At which biaxial strain in the (0001) plane does the in-plane stress of MgZnSn2O6 (R3) come to -5.545 GPa, within 0.500 GPa? Calculations with rigid-ion Morse, carried out in LAMMPS, are used to answer this. Runs are possible at -1.5, -0.75, +0.75 and +1.5 %, and at no intermediate or other setting.

At -0.75 %, the first calculation yields -2.644 GPa.

The result so far is too high, and since more stretching needs more tensile stress, the setting -1.5 % is the appropriate next step. It gives -5.404 GPa.

The target is thus met within the tolerance, and the search concludes after two runs.